## The minimum direct gap of crystals of three elements: locating a chosen value

One at a time, 11 crystals of three elements are calculated with vdW-DF in SIESTA until one shows a minimum direct gap of 1.336 eV, within 0.040 eV. Prior to the calculations, PBE+D3(BJ) was used to relax the crystal structures.

Already known for each candidate is the mean atomic mass, given in the following table.

```
candidate  structure  mean atomic mass (u)
LaAlO3           R3m                 42.78
WTeS             R3m                114.50
Ga4Se3S         P3m1                 68.48
Mo2TeS3           Cm                 69.28
CaB2I8         P-3m1                 97.90
Al2SeS         P-3m1                 41.25
MoSeS             Cm                 68.99
NbBiC2           R3m                 81.48
In2SeS         P-3m1                 85.17
Ga2SeS         P-3m1                 62.62
MgSn3O4         Amm2                 55.55
```

Among crystals of three elements, a higher mean atomic mass has mostly gone with a smaller minimum direct gap in earlier results, and this guides the search. To begin with, NbBiC2 is calculated and yields 0.991 eV. That is too low, so a crystal with a lower mean atomic mass comes next: MoSeS, whose mean atomic mass is 68.99 u. It gives 1.415 eV. Taking a straight line through the last two results, a mean atomic mass of about 71.32 u should meet the target. This makes Mo2TeS3, at 69.28 u, the next choice, and it gives 1.321 eV. Since this is within the tolerance of the target value, this crystal is the one that was looked for, found after three runs.